### Selection from crystals that contain aluminium for a given maximum zone-centre phonon frequency without LO shift

12 crystals that contain aluminium are candidates. Target maximum zone-centre phonon frequency without LO shift: 660.0 cm⁻¹, within 10.0 cm⁻¹. Each is calculated in turn with SevenNet-l3i5 in SevenNet. Mean nearest-neighbour distance for each candidate, from earlier calculations:

```
candidate    structure  mean nearest-neighbour distance (Å)
AlB5P6              Cm                                 1.99
Ti3Al2Mo3C4      P-3m1                                 2.24
La2AlFeO6        Fm-3m                                 2.07
Al4GeO8           C2/m                                 1.81
AlGa6N7           C2/m                                 2.09
LaScAl2O6        I-42m                                 1.99
AlGa4N5           R-3m                                 2.11
Ca2NbAlO6        Fm-3m                                 2.07
AlN           wurtzite                                 1.90
Al5GaWO12           P1                                 1.90
Al4CuRu           R-3m                                 2.53
CaHfAl2O6         Imm2                                 1.95
```

The choice is guided by earlier results for crystals that contain aluminium: where the mean nearest-neighbour distance is larger, the maximum zone-centre phonon frequency without LO shift is mostly lower.

First candidate: Al5GaWO12, maximum zone-centre phonon frequency without LO shift 846.9 cm⁻¹. To bring the result down, AlGa4N5 was tried, having a larger mean nearest-neighbour distance of 2.11 Å. It gives 771.3 cm⁻¹. This is too high, so a crystal with a larger mean nearest-neighbour distance is taken next: Ti3Al2Mo3C4, whose mean nearest-neighbour distance is 2.24 Å. It gives 657.9 cm⁻¹. This crystal meets the target of 660.0 cm⁻¹ within tolerance. Search ends.